Tuning the mean nearest-neighbour distance of Ge5Te4S (I4/mmm) through the pressure

We want to know the pressure for which the mean nearest-neighbour distance of Ge5Te4S (I4/mmm) comes to 2.8352 Å within 0.0010 Å. Calculations with PET-OMat-S, carried out in UPET, will tell us. The set of possible settings is fixed: runs can be made at 0, 1, 2 and 4 GPa, but not at any other value.

At 2 GPa, where we start, the calculation gives 2.8239 Å.
Our current result is too low, and we know that pressure usually brings the atoms closer together. This tells us which side of the range to search, and the next run, with 0 GPa, gives 2.8385 Å.
Since the results at 0 GPa and 2 GPa bracket the target, the next run is at 1 GPa, in between, and gives 2.8326 Å.
At this point the search stops without success: the settings 0 GPa and 1 GPa are adjacent, their results bracket the target of 2.8352 Å, and both lie outside the tolerance. The nearest result belongs to 1 GPa and is 2.8326 Å. A straight line through the two points crosses the target near 0.6 GPa.